**Dependence of the entropy at 298 K of W (bcc) on share of W replaced by Ta**

The share of W replaced by Ta required for the entropy at 298 K of W (bcc) to reach 42.6 J/(K·mol of atoms), within a tolerance of 0.2 J/(K·mol of atoms), is located by a series of PET-OMAD-S runs in UPET. The accessible settings were limited to 0, 12.5, 50, 87.5 and 100 %, and no intermediate values were considered.

An initial run at 100 % yields 43.2 J/(K·mol of atoms). The value from the first run at an extreme setting was found to be too high, which left settings on one side only. 50 % was taken next and gave 36.7 J/(K·mol of atoms).

A setting between 50 % and 100 %, where the target is bracketed, is tried next: at 87.5 %, 42.6 J/(K·mol of atoms) is obtained. With this value, the target of 42.6 J/(K·mol of atoms) is reached within the tolerance after three runs, and the search was stopped.